A search of films with (100) faces for a prescribed ionisation energy

The question considered here is which of 12 films with (100) faces has an ionisation energy of 4.93 eV, within 0.10 eV. The ionisation energy is calculated for one candidate at a time with PBE in Quantum ESPRESSO.

Previous calculations have established the band gap of all candidates. The values are collected in the table that follows.

| candidate | crystal structure | film | band gap (eV) |
|---|---|---|---|
| SiGe(100) | Pmna | 6.0 Å, H-capped | 1.44 |
| Ga2InN3(100) | Cmc2_1 | 5.0 Å | 1.10 |
| Cd3TeSeS(100) | Imm2 | 6.6 Å | 1.20 |
| Al2GaInN4(100) | I-4 | 11.5 Å | 0.38 |
| TiO2(100) | P4_2/mnm | 9.3 Å | 2.44 |
| TaVO5(100) | Pmn2_1 | 9.4 Å | 1.62 |
| ZrTiO4(100) | C2/m | 15.4 Å | 1.94 |
| Ga5Sb2As2P(100) | Imm2 | 6.3 Å | 0.35 |
| ZrTi3O8(100) | Cmmm | 9.9 Å | 1.55 |
| Al2Ga3AsP4(100) | Imm2 | 5.9 Å | 0.53 |
| MgSb2O6(100) | P4_2/mnm | 4.7 Å | 1.70 |
| YScO3(100) | Pnma | 5.7 Å | 3.12 |

Among films with (100) faces, a larger band gap has generally gone together with a higher ionisation energy in earlier results, and the search makes use of this.

1. Starting with MgSb2O6(100), one obtains an ionisation energy of 8.04 eV.
2. A smaller band gap is called for, as the last value was too high. For Ga5Sb2As2P(100), with a band gap of 0.35 eV, the calculation gives 4.93 eV.

This crystal is the one sought, and the search concludes after two runs.